The task is to find the biaxial strain in the (0001) plane at which the minimum direct gap of Al3GaO6 (R3) reaches 4.42 eV, within 0.03 eV. We answer this with PBE calculations in VASP 6.6.1. You can pick from 0, +0.8, +1.6 and +2.4 %, and no other settings are possible for the runs.

At 0 %, our first calculation gives 4.61 eV.
The first run, at the outermost setting, gave a value that is too high. With that, the search can only move in one direction. Next comes +1.6 %, with a result of 4.20 eV.
A straight line through the last two runs reaches the target at about +0.74 %. The nearest setting available is +0.8 %, which gives 4.41 eV.
That is close enough to 4.42 eV, and the search ends after three runs.